We look for the strain along [100] under uniaxial stress at which the density of ZnCd3S4 (Cm) reaches 4.72 g/cm³, within 0.01 g/cm³, and answer this with Stillinger-Weber calculations in LAMMPS. We restrict the search to -2.4, -1.2, 0, +1.2 and +2.4 %, since the setup allows runs at these settings only.

The first run, at 0 %, gives 4.69 g/cm³. The current value is too low, and stretching a crystal usually lowers its density. The next run therefore uses -2.4 % and returns 4.75 g/cm³. Drawing a straight line through the last two results, we expect the target at about -1.2 %. The closest setting we can use is -1.2 %, which gives 4.72 g/cm³. The value is close enough to 4.72 g/cm³, so no further runs follow.

The following table collects every run from the steps above in the order we carried them out.

```
strain (%),density (g/cm³)
0,4.69
-2.4,4.75
-1.2,4.72
```